In this part we want to find the pressure at which the density of Nb (bcc) reaches 8.64 g/cm³, within 0.02 g/cm³. To answer this we ran calculations with EAM in LAMMPS 22 Jul 2025. Our choice was restricted to the settings we could actually run, which were 0, 2, 4 and 6 GPa.

We started at 0 GPa and got 8.52 g/cm³. Our current value is too low. From physics we expect that pressure raises the density. Following that, we chose 2 GPa, and it gave 8.63 g/cm³. This meets the target of 8.64 g/cm³ within the tolerance, which ends the search.